The volume per atom across crystals of three elements and the search for a target value

Among 8 crystals of three elements, we look for a volume per atom of 12.8 Å³, allowing a tolerance of 0.3 Å³. The volume per atom is computed with PW91 in VASP 6.6.1, one candidate at a time.

For all candidates, the mean atomic mass is known in advance, as given in the following table.

```
candidate         structure  mean atomic mass (u)
TlCu2S2              I4/mmm                  79.1
BaTiO3                 Amm2                  46.6
BPO4                    I-4                  17.6
LaRhGe3                I4mm                  91.9
Li3BrO                Pm-3m                  23.3
Sr3SnO                Pm-3m                  79.5
KNbO3      cubic perovskite                  36.0
SrAuSi3                I4mm                  73.8
```

Earlier results for crystals of three elements show that those with a higher mean atomic mass mostly have a larger volume per atom. This tendency guides the choice among the candidates.

We start with SrAuSi3, which gives 19.8 Å³. With the result above the target, we continue with KNbO3, whose mean atomic mass is lower at 36.0 u. It gives 13.0 Å³. This crystal matches the target of 12.8 Å³ within the tolerance and is the one that was looked for.